Question: at which pressure does the mean nearest-neighbour distance of K2Sn2Se5 (C2/c) reach 2.691 Å, within 0.002 Å? Calculations with r2SCAN in VASP 6.6.1 answer it. The only available settings are 0, 1.5, 3 and 4.5 GPa.

The search starts at 1.5 GPa, which gives 2.706 Å. Because pressure usually brings the atoms closer together, a value that is too high points to 3 GPa as the next setting. It gives 2.691 Å. This meets the target of 2.691 Å within tolerance, and no further runs are needed.